**The minimum direct gap of AlCl3 (C2/m) as a function of number of layers**

The question is at which number of layers the minimum direct gap of AlCl3 (C2/m) reaches 6.01 eV, within 0.01 eV. Calculations with r2SCAN+D4 in the unnamed plane-wave code answer it. Calculations are available only at 1, 2, 3 and 4 layers, so the answer must be chosen from these settings.

A first calculation at 1 layer yields 6.31 eV. A value above the target at the extreme first setting leaves only the settings on one side. Of these, 2 layers comes next and yields 6.13 eV. Still short of the target, the search continues in the same direction at 4 layers, which yields 6.01 eV. The target of 6.01 eV is thereby reached within the tolerance, after three runs in total.